At what biaxial strain in the (100) plane does the volume per atom of AlTlSe2 (I4/mcm) come to 24.621 Å³ (within 0.030 Å³)? To find out, we ran LDA calculations in GPAW. The available settings are 0, +0.75, +1.5 and +2.25 %, and no others can be run.

The first result, at 0 %, is 24.162 Å³. We know that stretching a crystal usually gives it more volume. With the current value too low, that points toward +1.5 %, which comes out at 24.605 Å³. That lands within the tolerance, so we are done after two runs.